Question: which of 11 crystals of space group P-62m has a transverse speed of sound of 1.768 km/s, within 0.090 km/s? We calculate the transverse speed of sound with PET-OMat-S in UPET, one candidate at a time. Here is the mean nearest-neighbour distance of each candidate, known from earlier calculations:

<table>
<tr><th>candidate</th><th>mean nearest-neighbour distance (Å)</th></tr>
<tr><td>TaN</td><td>2.0949</td></tr>
<tr><td>MnFeSb</td><td>2.5856</td></tr>
<tr><td>Sc3Al3Ga2Ru</td><td>2.6765</td></tr>
<tr><td>CrGaP</td><td>2.4314</td></tr>
<tr><td>ScAuP</td><td>2.5728</td></tr>
<tr><td>Hf6Ga2Re</td><td>2.8258</td></tr>
<tr><td>LiLaNi</td><td>2.7913</td></tr>
<tr><td>NbMnB</td><td>2.2910</td></tr>
<tr><td>Co9RhIr2</td><td>2.4934</td></tr>
<tr><td>RuMoSi</td><td>2.4560</td></tr>
<tr><td>VCoSi</td><td>2.3605</td></tr>
</table>

Earlier results for crystals of space group P-62m show that those with a larger mean nearest-neighbour distance mostly have a lower transverse speed of sound. That guides the choice here.

1. The first run, for Co9RhIr2, gives 3.030 km/s.
2. Since that is too high, we pick a crystal with a larger mean nearest-neighbour distance, namely LiLaNi at 2.7913 Å. It gives 1.812 km/s.

So this is the crystal we were looking for.